# Screening the surface energy of films with (001) faces

The candidates are 15 films with (001) faces, and the target is a surface energy of 1.531 J/m², within 0.080 J/m². Calculations with PBE in GPAW treat them one at a time. The following table collects the mean nearest-neighbour distance of each candidate from earlier calculations.

```
candidate        crystal structure    film  mean nearest-neighbour distance (Å)
TlBr(001)                rock salt  13.5 Å                                 3.19
BaZn2(001)                    Imma   6.1 Å                                 2.80
Ag2Pd(001)                    Immm  13.0 Å                                 2.83
TiSi2(001)                    Cmcm  12.5 Å                                 2.49
W2MoSi4Ge2(001)                 C2  20.1 Å                                 2.54
Co2Ir(001)                    C2/c   4.2 Å                                 2.49
MnGaGe(001)                 P4/nmm   5.9 Å                                 2.64
Au2Pd(001)                  I4/mmm   5.9 Å                                 2.83
CoGe(001)                    P2_13  11.6 Å                                 2.37
TiGe2O6(001)                    C2  17.6 Å                                 1.78
TiO2(001)                     Pnma   4.5 Å                                 1.87
Co2MoB4(001)                  Immm  12.4 Å                                 1.94
TaC(001)                 rock salt   9.0 Å                                 2.14
Te(001)                      Pm-3m  19.2 Å                                 3.14
NaCl(001)                rock salt  11.2 Å                                 2.82
```

The choice is guided by earlier results for films with (001) faces: in these, a larger mean nearest-neighbour distance mostly comes with a lower surface energy. Calculation starts with Au2Pd(001), whose surface energy comes out at 0.922 J/m². With the result below the target, the search moves to a smaller mean nearest-neighbour distance and takes TiSi2(001) (2.49 Å), which gives 1.541 J/m². This is the crystal sought, and the search ends.